Task: pick out, from 12 crystals that contain iridium, one with a volume per atom of 11.9 Å³ (within 0.3 Å³). The volume per atom comes from r2SCAN runs in the unnamed code, one crystal per run. The mean atomic mass of each candidate is known in advance. Here it is.

```json
[
  {"candidate": "PdIrGe2", "structure": "P2_1/c", "mean atomic mass (u)": 110.97},
  {"candidate": "Ir2Sb", "structure": "antifluorite", "mean atomic mass (u)": 168.73},
  {"candidate": "Lu4Zn2CuIr", "structure": "R-3m", "mean atomic mass (u)": 135.80},
  {"candidate": "IrSi", "structure": "P2_13", "mean atomic mass (u)": 110.15},
  {"candidate": "Al6Cu3IrRu4", "structure": "Amm2", "mean atomic mass (u)": 67.79},
  {"candidate": "GdIr3", "structure": "Cu3Au type", "mean atomic mass (u)": 183.48},
  {"candidate": "Al4CoNi2Ir", "structure": "Pmmm", "mean atomic mass (u)": 59.56},
  {"candidate": "Zr3Al3PdIr2", "structure": "P-62m", "mean atomic mass (u)": 93.94},
  {"candidate": "SrIrGe3", "structure": "I4mm", "mean atomic mass (u)": 99.55},
  {"candidate": "ScIrSi3", "structure": "I4mm", "mean atomic mass (u)": 64.29},
  {"candidate": "LaIrGe3", "structure": "I4mm", "mean atomic mass (u)": 109.80},
  {"candidate": "VIrO4", "structure": "Cmmm", "mean atomic mass (u)": 51.19}
]
```

In crystals that contain iridium, mean atomic mass and volume per atom mostly move together. Those with a higher mean atomic mass tend to have a larger volume per atom. We choose with this in mind.

First up is PdIrGe2, with a result of 15.8 Å³. Too high. The next candidate should have a lower mean atomic mass. We take ScIrSi3 (64.29 u), which gives 16.2 Å³. Against the rule of thumb, ScIrSi3 takes us further from the target. The mean atomic mass is clearly not the only factor. We keep going. A lower mean atomic mass should bring the value down. So we try VIrO4, at 51.19 u. The result is 10.2 Å³. The last two results, joined by a straight line, point to a mean atomic mass of roughly 54.90 u. Next: Al4CoNi2Ir (59.56 u), result 12.1 Å³. That matches 11.9 Å³. The search ends after four runs.